To find the biaxial strain in the (0001) plane at which Ga3InP4 (R3m) attains a mean nearest-neighbour distance of 2.350 Å, within 0.002 Å, we performed a series of PBEsol calculations with VASP 6.6.1. Since runs are possible only at -3, -1.5, 0, +1.5 and +3 %, the answer is restricted to these values.

An initial calculation at 0 % yields 2.371 Å. It is known that stretching a crystal usually moves its atoms apart. As the current result was too high, this pointed to −3 % as the next setting, and the run there gave 2.350 Å. This value lies within the tolerance, so the search was complete after two runs.